## Finding the thickness of a film with (111) faces at which Pd (fcc) reaches a target mean nearest-neighbour distance

For Pd (fcc), the thickness of a film with (111) faces is sought at which the mean nearest-neighbour distance equals 2.721 Å to within 0.001 Å. The runs use MEAM in LAMMPS. Calculations can be done at 4.6, 9.1, 13.7 and 18.2 Å and at no other setting.

The search begins at 9.1 Å, with a result of 2.736 Å.

Too high as it stands, the result leaves the direction open, so a second run is made at 4.6 Å, giving 2.721 Å. With this value the target of 2.721 Å is met, and no further run is needed.